We're looking among 12 crystals of space group P4/mmm that contain platinum for one with a maximum zone-centre phonon frequency without LO shift of 267 cm⁻¹, give or take 6 cm⁻¹. Each candidate is calculated with SevenNet-l3i5 in SevenNet 0.13.0, one after the other.

We can start from what earlier calculations tell us, namely the mean nearest-neighbour distance of each candidate:

```
candidate	mean nearest-neighbour distance (Å)
Ti2CuPt	2.6855
Fe8Co7Pt	2.4061
Fe6CoPt	2.4875
Zr2CuPt	2.8511
Hf2CuPt	2.8308
Fe2Ni5Pt	2.5082
NiPt	2.6430
Al4CuPt	2.5668
Ti2PtRh	2.7313
Mn2CoPt	2.5666
FePd6Pt	2.7277
NiPtRu2	2.6614
```

So for crystals of space group P4/mmm that contain platinum, the earlier results suggest a rule: when the mean nearest-neighbour distance is larger, the maximum zone-centre phonon frequency without LO shift is mostly lower. We use that to pick candidates.

1. So we try Hf2CuPt first, and the maximum zone-centre phonon frequency without LO shift is 154 cm⁻¹.
2. The result is below the target, so we pick a crystal with a smaller mean nearest-neighbour distance, namely Mn2CoPt at 2.5666 Å, and get 267 cm⁻¹.

That is within the tolerance, so this crystal is the one we were looking for, found after two runs.